For Ti2SnO6 (C2) I look for the biaxial strain in the (001) plane that brings the volume per atom to 18.972 Å³, give or take 0.030 Å³, using PET-MAD-S 1.6 in UPET 0.3.1. I can only run the calculations at 0, +0.5, +1 and +1.5 %.

First run at 0 %: 18.549 Å³. The last result is too low, and stretching a crystal usually gives it more volume. I therefore chose +0.5 % as the next setting. Result: 18.775 Å³. Drawing a straight line through the last two results, I expect the target near +0.94 %. I run the closest setting, +1 %, and get 18.954 Å³. That is within the tolerance, so I stop here after three runs.